The question is which of 9 films that contain silicon has an ionisation energy of 5.7 eV, within 0.1 eV. The ionisation energy is calculated for one candidate at a time with HSE06@PBE in GPAW. Structural relaxation was done beforehand with PBE. The following table shows the band gap of the candidates, as obtained in earlier calculations.

```
candidate        crystal structure                     film  band gap (eV)
LaNbSi2O8(100)               I-4m2                    6.9 Å           4.40
SiC(110)               zinc blende         10.9 Å, H-capped           2.76
SiGeN2O(001)                  P2_1                    9.7 Å           3.96
Si5Se2S8(110)                    –  10 Å, Se at the surface           3.14
Mg3Si3S2O7(001)                  –    7 Å, S at the surface           2.87
SiGe3(11-20)                   R3m          8.0 Å, H-capped           1.73
SiGe4(001)                    C2/m         11.0 Å, H-capped           1.83
Si5Ge(100)                    Imm2          7.8 Å, H-capped           1.90
Si2CN4(100)                   Aea2                    8.3 Å           5.03
```

Earlier results for films that contain silicon show that those with a larger band gap mostly have a higher ionisation energy. This guides the choice of the next candidate. The calculation for Mg3Si3S2O7(001), the first candidate, gives 6.8 eV. Too high, so I pick SiGe4(001), whose band gap is smaller at 1.83 eV. Its result is 5.1 eV. A straight line through the last two results puts the target at a band gap of about 2.20 eV. Of those left, Si5Ge(100) comes nearest (1.90 eV). It gives 5.1 eV. That is too low, so the next candidate should have a larger band gap: SiC(110), with 2.76 eV. It gives 5.7 eV. The search is complete after four runs, since this crystal is the one that was looked for.